We calculate the formation energy of 10 crystals with the rutile structure one by one with RPA@r2SCAN in VASP until one reaches −1.9392 eV/atom within 0.0900 eV/atom. These calculations start from structures that we relax beforehand with r2SCAN.

Each candidate comes with a known mean atomic mass, listed below.

```
candidate  mean atomic mass (u)
IrO2                       74.7
CaF2                       26.0
CoGe2                      68.1
NbO2                       41.6
RuS2                       55.1
TiSe2                      68.6
SnO2                       50.2
IrS2                       85.4
WO2                        71.9
TiS2                       37.3
```

Earlier results for crystals with the rutile structure show that those with a higher mean atomic mass mostly have a higher formation energy, and this guides the choice. For RuS2, the first candidate, we get −0.3677 eV/atom. To bring the value down, we take CaF2, a crystal with a lower mean atomic mass of 26.0 u. The result is −4.1107 eV/atom. By linear estimate from the last two results, the target lies near a mean atomic mass of 42.9 u. The closest remaining candidate, NbO2 at 41.6 u, gives −2.6181 eV/atom. A linear estimate from the last two results suggests a mean atomic mass of roughly 48.7 u. The closest remaining candidate is SnO2, with 50.2 u, whose calculation yielded −1.9339 eV/atom. This crystal meets the criterion, and the search closes.